# Matching a target shear modulus within crystals of four elements

Search among 9 crystals of four elements for a shear modulus of 16.5 GPa within 2.0 GPa, calculating one candidate at a time with MACE-MPA-0+D3(BJ) in MACE 0.3.16. From earlier calculations, the candidates have the following volumes per atom.

| candidate | volume per atom (Å³) |
|---|---|
| MgZn3CdTe5 (R3m) | 30.776 |
| LaTaPb2O6 (R-3) | 15.616 |
| Ba2ZrPbO6 (P4/mmm) | 15.624 |
| MgZnCdO3 (Cmc2_1) | 13.256 |
| Zn2CdHgSe4 (Pm) | 25.855 |
| Zr3Hf3Si2O16 (C2) | 10.769 |
| BaZr2PbO6 (Amm2) | 15.044 |
| Zr4BiSb3O14 (R-3m) | 13.828 |
| Sc2AlGa2N5 (C2/m) | 10.042 |

Earlier results for crystals of four elements show that those with a larger volume per atom mostly have a lower shear modulus. This guides the choice.

1. Beginning with BaZr2PbO6, the result is 70.6 GPa.
2. To bring the result down, Zn2CdHgSe4 was tried, having a larger volume per atom of 25.855 Å³. It gives 15.9 GPa.

This crystal meets the target of 16.5 GPa within tolerance. Search ends.